We determine the share of Sc replaced by Al for which the band gap of YSc4GaN6 (C2) comes to 0.82 eV, within 0.10 eV, by a sequence of calculations with r2SCAN in the unnamed plane-wave code. At settings other than 0, 25, 50 and 100 %, no runs could be done.

A first run is made at 50 %. It gives 1.53 eV. The value lies above the target. To establish the direction of change, a further run is made at 100 %, which yields 3.73 eV. By a linear estimate based on the last two runs, the target lies at about 34 %. The next run is therefore at 25 %, with the result 1.38 eV. Drawing a straight line through the two most recent results gives an estimate of about 7 %. At the nearest available setting, 0 %, the value is 0.88 eV. This result is close enough to the target of 0.82 eV, so the search stops here, after four runs in total.

For reference, the complete sequence of runs is given below.

| share replaced (%) | band gap (eV) |
|---|---|
| 50 | 1.53 |
| 100 | 3.73 |
| 25 | 1.38 |
| 0 | 0.88 |